### Search over pressure for a target lattice parameter a in Sc5In2N7 (I4/mmm)

Using PET-OMat-S in UPET, we searched for the pressure that brings the lattice parameter a of Sc5In2N7 (I4/mmm) to 3.18 Å, with a tolerance of 0.01 Å. Our runs are restricted to 0, 3, 6 and 9 GPa, which means any answer must come from among these points.

The search opened with a run at 0 GPa, which gave 3.23 Å. Since pressure usually shortens the lattice parameters, and the value found so far was too high, the search shifted to 6 GPa, where the result was 3.20 Å.

Drawing a straight line through the two most recent results puts the target near 10.0 GPa. We therefore chose 9 GPa, which is as close as the settings allow, and found 3.18 Å. Since this is within the tolerance, the search was complete.